Calculations with PET-OMAD-S in UPET were used to determine at which pressure the density of ZrP (rock salt) came to 5.668 g/cm³, within 0.010 g/cm³. Only the settings 0, 2.5, 5 and 7.5 GPa were available for the runs.

The first run, at 5 GPa, gave 5.857 g/cm³.
Because pressure raises the density, and the value obtained so far was too high, the appropriate next setting was 0 GPa. It gave 5.663 g/cm³.
That value was close enough to 5.668 g/cm³, and no further runs were made. In total the search took two runs.